Calculations with PBEsol in Quantum ESPRESSO 7.5, done one candidate at a time, are used to find which of 9 crystals of space group I4/mmm that contain mercury has a density of states near the Fermi level of 1.0 states/eV per atom within 0.1 states/eV per atom.

The table lists the mean nearest-neighbour distance for each candidate, known from earlier calculations.

```
candidate	mean nearest-neighbour distance (Å)
Hg5Te4Se	2.906
SrHg2As2	2.841
BaHg2As2	2.901
CaHg2As2	2.713
In2Hg	3.162
La2Hg	3.299
Ba2Hg	3.508
Mg2HgO3	2.117
Sr2Hg	3.371
```

Among crystals of space group I4/mmm that contain mercury, a larger mean nearest-neighbour distance has mostly gone with a higher density of states near the Fermi level in earlier results, and the search uses this to choose.

1. In2Hg comes first. Its density of states near the Fermi level is 0.4 states/eV per atom.
2. Since the result falls short of the target, Ba2Hg follows, its mean nearest-neighbour distance being larger at 3.508 Å. The result is 1.0 states/eV per atom.

The search ends here, since this crystal meets the target of 1.0 states/eV per atom.